Adjusting the pressure to reach a target change in volume per atom in CaHfAl2O6 (Imm2)

Here we search for the pressure that gives CaHfAl2O6 (Imm2) a change in volume per atom of −1.7 %, to within 0.2 %. The calculations are done with PBEsol, using GPAW 26.7.0. To answer this, we work with a short list of settings: 3, 6, 9 and 12 GPa. No other settings can be used for the runs.

As a starting point we choose 9 GPa, and the calculation gives −4.4 %.

The value is below the target. With only one result, we do not yet know which direction raises it, so we try 3 GPa next and get −1.6 %.

This is within the tolerance, so we stop. In total the search needed two runs.

An interpolation between the runs places exactly −1.7 % at roughly 3.21 GPa.